On the strain along [0001] under uniaxial stress required for a chosen volume per atom in CdSnAsP (R3m)

The task is to determine the strain along [0001] under uniaxial stress that brings the volume per atom of CdSnAsP (R3m) to 26.633 Å³ ± 0.010 Å³, by calculations with PBEsol in VASP 6.6.1. Runs can be performed at -2.4, -1.6, -0.8 and 0 % and at no other settings.

The first run, at 0 %, gives 26.829 Å³. It is established that stretching a crystal usually gives it more volume. With the value so far too high, the search continues at -0.8 %. The result is 26.731 Å³. A straight line through the last two runs reaches the target at about -1.60 %. The nearest available setting is -1.6 %, which gives 26.633 Å³. The target was 26.633 Å³. This result is within the tolerance, so no further run is needed.